Band gap of HfSnO4 (Cmmm) as a function of biaxial strain in the (001) plane

The biaxial strain in the (001) plane is sought at which HfSnO4 (Cmmm) has a band gap of 2.470 eV, with a tolerance of 0.009 eV. Calculations with PW91 in ABINIT decide the question. Before the calculations reported here, each structure was relaxed using PBEsol. Calculations are available only at the following settings: -2.25, -1.5, -0.75 and 0 %.

The first run, at -0.75 %, gives 2.415 eV.

Since the result lies below the target and one run fixes no direction, a further run is made at 0 %. It yields 2.351 eV.

From the last two runs a linear estimate gives about -1.39 %, so the next run is at -1.5 %, the nearest setting to it. It returns 2.476 eV.

The deviation from 2.470 eV is within the tolerance. The search is complete after three runs.

The runs are summarized in the following table, in chronological order.

| strain (%) | band gap (eV) |
|---|---|
| -0.75 | 2.415 |
| 0 | 2.351 |
| -1.5 | 2.476 |